To determine the share of Pb replaced by Sn that gives Pb4SeS3 (Pm-3m) a volume per atom of 26.3 Å³ (within 0.1 Å³), I performed calculations with PET-MAD-S 1.6 in UPET 0.3.1. The available data are limited to the settings 0, 25, 50, 75 and 100 %.

At 0 %, the starting point, the result is 27.5 Å³. I began at one end of the range of settings, and the result there was too high. All remaining candidates lie on the opposite side, so the second run uses 50 %. It gives 26.5 Å³.

The last step went in the right direction but not far enough, so I moved further, to 75 %. This gives 26.0 Å³. I have to conclude that none of the available settings is within the tolerance. The results for the neighbours 50 % and 75 % bracket the target of 26.3 Å³. Of these, 50 % comes closest, giving 26.5 Å³. A straight line through the two results would meet the target at roughly 60 %.